Finding a crystal with a set electron affinity among films with (100) faces that contain nitrogen

Among 8 films with (100) faces that contain nitrogen, we looked for an electron affinity of 2.832 eV to within 0.100 eV, calculating one candidate at a time with PBEsol in VASP. Each candidate's band gap had been calculated earlier. These values are given below.

| candidate | crystal structure | film | band gap (eV) |
|---|---|---|---|
| NaLiAsPN4(100) | I-4 | 4.9 Å | 2.4 |
| Sc3InN4(100) | I4/mmm | 11.3 Å | 1.2 |
| Sc3AlN4(100) | I4/mmm | 11.0 Å | 0.4 |
| Si2Ge2SbN3O2(100) | – | 10 Å, Sb at the surface | 1.1 |
| AlIn2N3(100) | Cmc2_1 | 15.3 Å | 0.9 |
| Ga3In3As5N(100) | – | 12 Å, N at the surface | 0.6 |
| Al2GaInN4(100) | I-4 | 6.8 Å | 0.2 |
| Sr2CN2Cl2(100) | C2/m | 4.8 Å | 3.6 |

Earlier results for films with (100) faces that contain nitrogen showed that those with a larger band gap mostly have a smaller electron affinity. This guided the choice of candidates. A first calculation for Sc3AlN4(100) gave 3.313 eV. Too high. The next candidate, AlIn2N3(100), had a larger band gap of 0.9 eV and came out at 4.444 eV. For AlIn2N3(100), the value moved away from the target, which showed that the band gap was not the only factor. We carried on with the search. Since the result was too high, we chose NaLiAsPN4(100), with a larger band gap (2.4 eV). Its result was 1.982 eV. Too low. The next candidate, Sc3InN4(100), had a smaller band gap of 1.2 eV and came out at 2.843 eV. It was within the tolerance, so this crystal was the one sought and the search stopped.